**Searching crystals that contain iodine for a target effective hole mass**

The question is which of 16 crystals that contain iodine comes within 0.050 mₑ of an effective hole mass of 0.399 mₑ. Calculations with PBEsol in GPAW check one candidate at a time.

Each candidate already has a calculated minimum direct gap. The values are these:

| candidate | structure | minimum direct gap (eV) |
|---|---|---|
| MgZnAsI | P3m1 | 0.393 |
| Ba2MgI2Cl4 | I4/mmm | 3.566 |
| CsI | CsCl type | 3.922 |
| Na3Li3I2Cl4 | P2/m | 2.963 |
| NaAg2IBr2 | P3m1 | 1.233 |
| CsGeI2Cl | Pmmm | 1.859 |
| K2LuAgI6 | Fm-3m | 2.158 |
| Cu2HgI4 | P-42m | 0.411 |
| RbIF2 | R-3m | 2.659 |
| Rb3Ge3I6Br2Cl | Cm | 0.510 |
| Rb2SeI3Cl3 | R3m | 1.468 |
| K2Ge2I3Br3 | Cm | 0.582 |
| Cs3I2Br | Cmmm | 3.866 |
| Cs2SnPbI6 | P4/mmm | 0.546 |
| CsCaI3 | Pnma | 3.438 |
| RbK5I6 | C2/m | 3.868 |

Earlier results for crystals that contain iodine show a trend: the minimum direct gaps and effective hole masses mostly rise together. This trend steers the choice of the next candidate.

The first candidate is RbIF2, with an effective hole mass of 2.001 mₑ. The value is too high. Next comes MgZnAsI, with a smaller minimum direct gap of 0.393 eV, and it gives 0.372 mₑ. This crystal meets the target of 0.399 mₑ. The search ends after two runs.